The pressure is adjusted until the minimum direct gap of LaLuAl2O6 (P-3m1) lies within 0.010 eV of 4.387 eV. Each run uses r2SCAN-L as implemented in VASP 6.6.1. Each crystal structure had first been relaxed using HSE06. Only the settings 0, 5, 10, 15 and 20 GPa are accessible in the calculations.

A first calculation is made at 0 GPa. It yields 3.998 eV. The first run was made at an extreme setting. Its result was too low. This left only the settings on one side as candidates. The next choice was 10 GPa, which gave 4.285 eV. A linear estimate puts the target at roughly 13.6 GPa. The nearest setting, 15 GPa, gives 4.384 eV. This value is within the tolerance. The search ends after three runs.